Which of 14 crystals of space group P4/mmm that contain nitrogen has a Young's modulus of 337.0 GPa, within 5.0 GPa? The Young's modulus is calculated with MACE-MPA-0 in MACE, one candidate at a time.

For each candidate, the formation energy is already known from previous calculations:

```
candidate  formation energy (eV/atom)
ZrNbN2                        −1.3413
ZrTiCN                        −1.3069
ZrTiN2                        −1.6788
Hf3NbN4                       −1.6191
ZrHfMo2N4                     −1.0006
MnFe3N                        −0.1015
Zn2Co6BN                      −0.0569
HfTi2MoN4                     −1.4114
Lu2PN                         −1.4103
Fe4Co4CN                       0.0735
YScN2                         −1.7652
ZrCrN2                        −1.0102
VFe3N                         −0.1933
LuMgNO                        −2.3035
```

In crystals of space group P4/mmm that contain nitrogen, as earlier calculations show, a higher formation energy mostly coincides with a lower Young's modulus. The search takes this tendency as its guide.

The first candidate is Hf3NbN4, whose Young's modulus comes out as 316.4 GPa.

The result falls short of the target, and the search turns to a lower formation energy. The choice is YScN2, at −1.7652 eV/atom, which yields 339.8 GPa.

This crystal is therefore the one sought, and the search ends here.